We calculate the transverse speed of sound of 9 crystals of space group Imm2 that contain arsenic one by one with PET-OMat-S in UPET 0.3.1 until one reaches 4.00 km/s within 0.07 km/s.

Previous calculations already determine the volume per atom for every candidate, which the table summarises.

```
candidate   volume per atom (Å³)
Al2InSbAs2                27.501
Al3SbAs2                  25.613
Al3AsP2                   21.706
Ga2InSb2As                29.779
In3AsP2                   27.468
B5Sb3As2                  16.558
GaIn2Sb2As                31.921
Nb2AsP                    17.015
Al5As2P3                  21.882
```

Earlier results for crystals of space group Imm2 that contain arsenic show that those with a larger volume per atom mostly have a lower transverse speed of sound. This guides the choice of candidates. For the first candidate, In3AsP2, the calculation yields 2.46 km/s. This is too low, so we turn to a crystal with a smaller volume per atom: Nb2AsP, with 17.015 Å³, which gives 3.66 km/s. The value falls short of the target, so we move to B5Sb3As2, whose volume per atom of 16.558 Å³ is smaller. It gives 3.99 km/s. The result matches the target within the tolerance, which identifies this crystal as the one sought.